It is asked at which biaxial strain in the (001) plane the density of SrCaHf2O6 (I-42m) reaches 7.65 g/cm³, within 0.02 g/cm³. The question is answered by calculations with r2SCAN in the unnamed code. The settings open to calculation are restricted to -3.6, -2.4, -1.2 and 0 %.

At -2.4 %, the first run yields 7.53 g/cm³. The value obtained so far is too low. Since stretching a crystal usually lowers its density, the next run is made at -3.6 %, which gives 7.66 g/cm³. The tolerance is thereby met, and no further runs are needed.